Candidates are 14 crystals that contain palladium. Want net spin moment per atom at 1.02 μB, within 0.06 μB. LDA (VWN) in FLEUR, one at a time. Before these runs, all structures were relaxed with PBEsol. The table lists the density of states near the Fermi level for each candidate. These values come from earlier calculations.

| candidate | DOS within 0.2 eV of the Fermi level (states/eV per atom) |
|---|---|
| FePdPt2 (P4/mmm) | 1.25 |
| Gd2Pd2Pb (P4/mbm) | 0.64 |
| Co2Pd (CdI2 type) | 0.87 |
| MnCoPdPt (P4mm) | 1.03 |
| FeNiPdPt (Pmmm) | 0.96 |
| MnNi2Pd2Pt3 (Cmmm) | 1.44 |
| Co3Pd2 (C2/m) | 0.97 |
| Mn2Pd5Pt (P4/mmm) | 1.15 |
| CeCdPd (P-62m) | 2.76 |
| NiPd (R-3m) | 1.67 |
| MnFePdPt (Cmmm) | 1.14 |
| FeCoPd (P-3m1) | 0.97 |
| Ni2PdPt (Cmmm) | 1.74 |
| Fe4Co2NiPd (P4mm) | 1.01 |

Among crystals that contain palladium, earlier results link a higher density of states near the Fermi level to a smaller net spin moment per atom in most cases. The choice follows this.

Began with NiPd, which gives 0.48 μB. Too low a result points to a lower density of states near the Fermi level, and Mn2Pd5Pt, at 1.15 states/eV per atom, is calculated next, yielding 1.04 μB. Mn2Pd5Pt: 1.04 μB. On target. Finished.